### Films with (100) faces that contain germanium: selection by work function

Candidates: 10 films with (100) faces that contain germanium. Target work function 4.13 eV ± 0.03 eV. One calculation per candidate, PBEsol, the unnamed code. Known values of mean nearest-neighbour distance from previous calculations, per candidate:

```
candidate,crystal structure,film,mean nearest-neighbour distance (Å)
Ti2Si3Ge(100),C2,8.4 Å,2.53
TiGe2(100),Fddd,11.2 Å,2.57
NiPdGe2(100),Pmn2_1,5.3 Å,2.35
NiPdGe(100),Pmn2_1,7.8 Å,2.41
Pt4Si2GeSn(100),–,"7 Å, Sn at the surface",2.43
CoRuSiGe(100),P2_1,13.9 Å,2.33
V2CoRuGe2(100),Pmn2_1,5.7 Å,2.36
NiPtGe(100),Pmmn,9.8 Å,2.35
Ni4PdSi2Ge(100),–,"9 Å, Pd at the surface",2.30
Ge2Sn3Sb5(100),–,"15 Å, Ge at the surface",2.92
```

Earlier results for films with (100) faces that contain germanium show that a larger mean nearest-neighbour distance mostly goes with a smaller work function. This guides the choice of candidates here.

1. Start with Ni4PdSi2Ge(100): 4.88 eV.
2. Too high, so the search moves to a larger mean nearest-neighbour distance. TiGe2(100), with 2.57 Å, gives 4.09 eV.
3. From the last two results, linearly, target at mean nearest-neighbour distance ≈ 2.56 Å. Ti2Si3Ge(100) comes closest with 2.53 Å and gives 4.27 eV.

Search closed without a match. From the results so far and the rule guiding the search, the wanted crystal should have a mean nearest-neighbour distance between 2.53 Å and 2.57 Å. None of the untried candidates falls in that range. Closest result: TiGe2(100), at 4.09 eV. Stopped after three runs.